Finding the strain along [11-20] under uniaxial stress that gives YSc5In2N8 (R3m) a target volume per atom

Which strain along [11-20] under uniaxial stress brings the volume per atom of YSc5In2N8 (R3m) to 12.012 Å³, within 0.010 Å³? The answer is sought with SevenNet-l3i5+D3(BJ) in SevenNet. Calculations are available only at the following settings: 0, +1.5, +3 and +4.5 %.

Starting at +4.5 %, the run gives 12.291 Å³. The value so far is too high. Since stretching a crystal usually gives it more volume, the next run moves to +1.5 %, which gives 12.109 Å³. The last two runs, joined by a straight line, point to about -0.1 %. The run at 0 %, the nearest setting, gives 12.019 Å³. The result is close enough to the target of 12.012 Å³, and the search stops here.